### Selection of a crystal from crystals of space group Pmm2 for a set bulk modulus

The aim was to find which of 13 crystals of space group Pmm2 had a bulk modulus of 297.45 GPa, within 10.00 GPa. The bulk modulus was calculated with MACE-MPA-0 in MACE 0.3.16 for one candidate at a time.

For each candidate, the volume per atom obtained in earlier calculations is listed in the table that follows.

<table>
<tr><th>candidate</th><th>volume per atom (Å³)</th></tr>
<tr><td>Mg2CdAsP</td><td>21.028</td></tr>
<tr><td>Nb7MoN8</td><td>10.890</td></tr>
<tr><td>Zn4Te2SeS</td><td>25.812</td></tr>
<tr><td>Al8AsP7</td><td>20.970</td></tr>
<tr><td>Nb2WMo</td><td>16.913</td></tr>
<tr><td>Co5Re3</td><td>12.457</td></tr>
<tr><td>Al4Ni2RhIr</td><td>12.897</td></tr>
<tr><td>Fe3Co2Ni7</td><td>11.193</td></tr>
<tr><td>Ba10Al10InPb</td><td>32.855</td></tr>
<tr><td>Zr4Hf3Sn</td><td>22.683</td></tr>
<tr><td>Co6NiPt</td><td>11.640</td></tr>
<tr><td>ZrTi2VSi8</td><td>14.509</td></tr>
<tr><td>Ta2WMoC4</td><td>10.830</td></tr>
</table>

Earlier work on crystals of space group Pmm2 had shown a general tendency for a larger volume per atom to accompany a lower bulk modulus, and the search followed this tendency.

Mg2CdAsP was calculated first, and its bulk modulus was found to be 57.92 GPa.

Being too low, the result led to the choice of Ta2WMoC4, a crystal with a smaller volume per atom of 10.830 Å³, which yielded 368.70 GPa.

By a linear estimate from the two latest results, the target corresponds to a volume per atom of about 13.168 Å³. The closest remaining candidate, Al4Ni2RhIr at 12.897 Å³, yielded 194.77 GPa.

A linear estimate based on the last two results gave a volume per atom of about 11.677 Å³. The candidate Co6NiPt, with 11.640 Å³, was closest and resulted in 208.09 GPa.

As the value fell short of the target, the next candidate was Nb7MoN8, whose volume per atom was smaller at 10.890 Å³. The result was 296.10 GPa.

This crystal matched the target of 297.45 GPa, and the search ended after five runs.